# Finding a crystal with a given change in volume per atom among indium-doped crystals

The task: find one of 16 indium-doped crystals whose change in volume per atom is 2.6 %, within 0.2 %. We calculate candidates one by one with SevenNet-0 in SevenNet. We already know the distance to the site's neighbours of every candidate from earlier calculations. Here they are.

\begin{tabular}{lrrr}
\hline
candidate & crystal structure & defect & mean distance to neighbours (Å) \\
\hline
Sc2GeTe4 & I-4m2 & In-doped, cell of 35 atoms & 3.10 \\
ZnBe4Pd & F-43m & In-doped, cell of 24 atoms & 2.69 \\
PbTe & rock salt & In-doped, cell of 32 atoms & 3.24 \\
Mg5Te3Se2 & R-3m & In-doped, cell of 30 atoms & 3.02 \\
Mg2SiO4 & spinel & In-doped, cell of 28 atoms & 2.05 \\
Si3N4 & I-43d & In-doped, cell of 28 atoms & 2.11 \\
LiTaGeO5 & C2/c & In-doped, cell of 32 atoms & 2.04 \\
Cd2HgTe3 & Pm & In-doped, cell of 24 atoms & 2.90 \\
Si3Sn & P-4m2 & In-doped, cell of 32 atoms & 2.58 \\
Zr2AlN & P6\_3/mmc & In-doped, cell of 32 atoms & 3.17 \\
NiSi2 & fluorite & In-doped, cell of 24 atoms & 2.48 \\
MgO & rock salt & In-doped, cell of 32 atoms & 2.31 \\
Si3Ge4Pb & Amm2 & In-doped, cell of 32 atoms & 2.62 \\
MnPt3 & Cu3Au type & In-doped, cell of 32 atoms & 2.84 \\
Sn3Te2S & P-3m1 & In-doped, cell of 24 atoms & 3.17 \\
Ba2ZnAsN & P2\_1/m & In-doped, cell of 40 atoms & 2.19 \\
\hline
\end{tabular}

Among indium-doped crystals, a larger distance to the site's neighbours mostly goes with a smaller change in volume per atom, as earlier results show. This guides our next pick.

1. We start with In-doped Sn3Te2S. The result is −0.4 %.
2. Below the target. Next comes In-doped Si3Ge4Pb, with a smaller distance to the site's neighbours of 2.62 Å. It gives −1.8 %.
3. In-doped Si3Ge4Pb breaks the rule of thumb. Its result moves away from the target. The distance to the site's neighbours alone does not decide. We continue. We need a higher value, so we move to a smaller distance to the site's neighbours. In-doped LiTaGeO5 has 2.04 Å and gives 2.6 %.

This is the crystal we are looking for, so the search ends.